# Tuning the density of CaMgMo2N6 (Cm) by biaxial strain in the (010) plane

The question addressed here is at which biaxial strain in the (010) plane the density of CaMgMo2N6 (Cm) comes to 3.941 g/cm³ within 0.009 g/cm³. Calculations with r2SCAN in VASP 6.6.1 provide the answer. Calculations are available only at the settings -2, -1, 0, +1 and +2 %.

A first calculation at 0 % yields 4.040 g/cm³. The value obtained so far is too high. Since stretching a crystal usually lowers its density, the next run uses +2 %, which gives 3.946 g/cm³. This value lies within the tolerance of the target, so the search stops here.